In this exercise we ask at which strain along [010] under uniaxial stress the volume per atom of ZrTi2PtSi4 (Pm) reaches 15.66 Å³, within 0.01 Å³. We answer it with PBE calculations in VASP 6.6.1. Keep in mind that results can be obtained for -1.5, 0, +1.5 and +3 % only, so those are the settings we can check.

Run one is at 0 % and yields 15.63 Å³. The value so far is too low. Since stretching a crystal usually gives it more volume, the next setting should be +1.5 %. It gives 15.66 Å³. This meets the target of 15.66 Å³ within the tolerance, which took two runs in all.